NbVCN (P3m1): the biaxial strain in the (0001) plane that gives a chosen in-plane stress

For NbVCN (P3m1), the biaxial strain in the (0001) plane is sought at which the in-plane stress equals 12.25 GPa to within 1.00 GPa. The runs use PET-OMat-S in UPET. Calculations can be done at -3, -1.5, +1.5 and +3 % and at no other setting.

At -1.5 %, the first run gives -8.77 GPa. It is known that more stretching needs more tensile stress. With the current value too low, the search continues at +1.5 %, which yields 7.95 GPa. The last step went the right way but not far enough, so the next run is at +3 %, further on. It gives 14.99 GPa. The results for the adjacent settings +1.5 % and +3 % enclose 12.25 GPa, yet each lies outside the tolerance. The closest result belongs to +3 % and amounts to 14.99 GPa. Joining the two results by a straight line gives an estimate of about +2.4 % for the target.